### Choice of the thickness of a film with (010) faces for a prescribed surface energy of VWSi4 (Cmmm)

At which thickness of a film with (010) faces does VWSi4 (Cmmm) attain a surface energy of 2.13 J/m² (tolerance 0.01 J/m²)? This is addressed with MACE-MPA-0 calculations performed in MACE 0.3.16. Calculations are available only at the following settings: 3.9, 7.8, 11.7 and 15.6 Å.

The first setting, 11.7 Å, yields 1.89 J/m².

Since the value is too low and its dependence on the setting is unknown, a second point at 7.8 Å is calculated: 1.92 J/m².

The last step moved toward the target but not far enough. The next run, at 3.9 Å, gives 2.13 J/m².

As this is within tolerance of the target value, no further runs are needed.